For 11 crystals of space group Cm, the minimum direct gap is not yet known. The crystal that reaches 3.60 eV, within 0.09 eV, is located by calculating the candidates successively with WC in GPAW 26.7.0. These calculations start from structures that had been relaxed with r2SCAN.

The following table gives the mean atomic mass of every candidate, which is available beforehand:

```
candidate    mean atomic mass (u)
SiGe                           50
Zn3CdTeSeS2                    72
AlInS3                         48
Ga5AsP4                        55
Zn3SeS2                        57
Mg5PbSe3S3                     55
ZnCd6Te6Se                    113
Zr2TiGeO8                      36
AlInSe3                        76
AlGaInSb3                      96
Al2Ga3InN6                     38
```

For crystals of space group Cm, previous results indicate that the minimum direct gap is mostly smaller where the mean atomic mass is higher. The choice of the next candidate is based on this trend.

1. Starting with AlGaInSb3, one obtains a minimum direct gap of 0.18 eV.
2. Being too low, this result points to a crystal with a lower mean atomic mass. The choice falls on Zr2TiGeO8 (36 u), which yields 3.55 eV.

Its value lies within the tolerance, and this crystal is accordingly the one that was sought. The search required two runs.